The aim was a volume per atom of 24.005 Å³ for GaCdAsS (R3m), within 0.007 Å³, by varying the share of Ga replaced by Al. Calculations used HSE06 in the unnamed plane-wave code. Only 0, 25, 50, 75 and 100 % are available as settings for the runs.

At 75 %, the result is 23.971 Å³. The value falls short of the target. A second run at 100 % gives 23.932 Å³. A straight line through the last two runs points to about 53 %. The run at 50 %, the nearest setting, gives 24.008 Å³. This lies within the tolerance, which ends the search after three runs.